## Screening crystals of space group P6_3/mmc by transverse speed of sound

The task is to find which of 14 crystals of space group P6_3/mmc has a transverse speed of sound of 4.7 km/s, within 0.1 km/s. The transverse speed of sound is calculated for one candidate at a time with PET-OMat-S in UPET. For each candidate, the mean nearest-neighbour distance is already available from earlier calculations. The values are as follows.

| candidate | mean nearest-neighbour distance (Å) |
|---|---|
| Na9Si4 | 2.8591 |
| Hf3Ta2Si | 2.6500 |
| YAl3NiPd | 2.6508 |
| Ti4CrN3 | 2.1815 |
| MgVAs2 | 2.5911 |
| Na3P | 2.8896 |
| MoN | 2.1672 |
| Na2Pt | 2.9263 |
| ScTl3C3 | 2.3615 |
| Al3Rh | 2.5225 |
| Ti3TaC2 | 2.2604 |
| TiAs | 2.5671 |
| Nb2RuC | 2.3411 |
| CsNiCl3 | 2.6645 |

In earlier results for crystals of space group P6_3/mmc, the transverse speed of sound has mostly been lower where the mean nearest-neighbour distance is larger, so the mean nearest-neighbour distance serves as a guide for picking candidates.

First up is TiAs, with a result of 3.4 km/s.

That is too low, so the next candidate has a smaller mean nearest-neighbour distance: Ti3TaC2, with 2.2604 Å. It gives 2.8 km/s.

The result for Ti3TaC2 moved away from the target, against the rule of thumb, so the mean nearest-neighbour distance is not all that counts. The search goes on. Since the value is too low, we pick MoN, whose mean nearest-neighbour distance is smaller at 2.1672 Å. The calculation gives 4.7 km/s.

This crystal therefore meets the target of 4.7 km/s, and the search is complete after three runs.